**Identifying a crystal with the required minimum direct gap among crystals of three elements**

Among 10 crystals of three elements, which one has a minimum direct gap of 3.35 eV, to within 0.10 eV? Candidates are calculated one after the other with PW91 in ABINIT. All calculations were performed on structures that had been relaxed beforehand with PBEsol. Each candidate is listed below together with its mean atomic mass, which is already known.

```
candidate  structure  mean atomic mass (u)
Al3GaO6           R3                  24.7
Li8PbO6          R-3                  23.9
LiNbO3          C2/m                  29.6
NaNbO3           R3m                  32.8
ZrHfO4         P-4m2                  55.6
PbZrO3          P4mm                  69.3
CdPb3S4         R-3m                 107.8
GaInO3      P6_3/mmc                  46.5
ZrGeO4         I-4m2                  38.0
GaAlP2            Cm                  39.7
```

In earlier results for crystals of three elements, those with a higher mean atomic mass have mostly shown a smaller minimum direct gap. The search makes use of this relation when selecting candidates.

1. Starting with NaNbO3, the result obtained is 3.51 eV.
2. Since the result exceeds the target, the next candidate should have a higher mean atomic mass. ZrGeO4, at 38.0 u, is selected and yields 3.39 eV.

This crystal meets the criterion, and no further candidates need to be examined.